This section finds the strain along [110] under uniaxial stress at which GaInSb2 (P4/mmm) has a volume per atom of 27.140 Å³, within 0.030 Å³. The runs use PET-OMat-S in UPET. Runs are available only at 0, +1, +2 and +3 %.

Starting at 0 %, the value is 26.721 Å³. So far the value is too low. It is known that stretching a crystal usually gives it more volume. The search therefore moves to +1 %, which gives 26.916 Å³. A linear estimate from the last two runs puts the target near +2.1 %. The closest available setting is +2 %, which gives 27.128 Å³. That is within the tolerance, so no further run is needed.